Sought is the crystal among 11 crystals that contain carbon with a density of 8.425 g/cm³, within 0.300 g/cm³. The density is calculated one candidate at a time with PET-OMat-S in UPET.

The following table gives the mean atomic mass of each candidate, known in advance.

| candidate | structure | mean atomic mass (u) |
|---|---|---|
| GeSn2C | R3m | 80.5 |
| ZrTa5C6 | P-3m1 | 89.0 |
| NbSi2C3 | P3m1 | 30.9 |
| V3Ga2WC2 | P3m1 | 62.5 |
| TaW3CN3 | P3m1 | 98.3 |
| SiSn3C4 | P3m1 | 54.0 |
| Hf2PbC | P6_3/mmc | 144.0 |
| Ge3SnC4 | Pm | 48.1 |
| Si2Ge2PbC5 | R3m | 46.9 |
| ZrHfAl3C4 | P-6m2 | 44.3 |
| Ru2B3C | Pmn2_1 | 41.1 |

Earlier results for crystals that contain carbon show that those with a higher mean atomic mass mostly have a higher density. This is used to guide the choice of candidates.

A density of 7.748 g/cm³ is obtained for Ru2B3C, the first candidate. The result is too low. Ge3SnC4, whose mean atomic mass is higher at 48.1 u, follows and gives 5.844 g/cm³. Ge3SnC4 does not follow the rule of thumb, as its result moved away from the target. The mean atomic mass thus does not account for everything, and the search is continued. Since the value is too low, V3Ga2WC2 is calculated next for its higher mean atomic mass of 62.5 u. The result is 8.378 g/cm³. The search among the crystals ends here, since this one fulfils the condition.